Sought: a crystal among 14 films with (010) faces with an ionisation energy of 5.921 eV, to within 0.070 eV. Calculations use PBE in GPAW 26.7.0, one candidate after another. Earlier calculations supply the band gap for all candidates, which are listed here.

```
candidate         crystal structure    film  band gap (eV)
Sn2TeS3(010)                   Imm2   8.0 Å            0.5
ZrSiN2O(010)                     Cc   5.7 Å            2.4
LiAg3Br4(010)                  C2/m   6.1 Å            1.4
ZrHf3O8(010)                   Immm  10.3 Å            2.4
Ge2Sn2Te3Se(010)                 Cm  10.8 Å            0.6
Pb3TeSeS(010)                  Imm2   9.5 Å            0.8
Sc3InN4(010)                 P2_1/m   4.9 Å            0.5
MgZn3O4(010)                     Cm   6.6 Å            1.8
In5As2P3(010)                    Cm   4.3 Å            1.7
CsPbI3(010)                    Pnma   7.3 Å            2.8
NaBiS2(010)                    Fdd2   8.8 Å            1.2
ScInS3(010)                      Cm   7.6 Å            1.5
SnPbTeS(010)                     Cm   4.4 Å            1.3
ZnCdO2(010)                  Pmc2_1  12.1 Å            0.5
```

Earlier results for films with (010) faces link band gap and ionisation energy: where the band gap is larger, the ionisation energy is mostly higher. This rule guides the search. Calculated first, Sc3InN4(010) gives an ionisation energy of 3.684 eV. The result is too low. Next is ZrSiN2O(010), whose band gap is larger at 2.4 eV, and it gives 6.197 eV. Too high, so the search moves to a smaller band gap. MgZn3O4(010), at 1.8 eV, gives 5.928 eV. This crystal meets the target within the tolerance, which ends the search.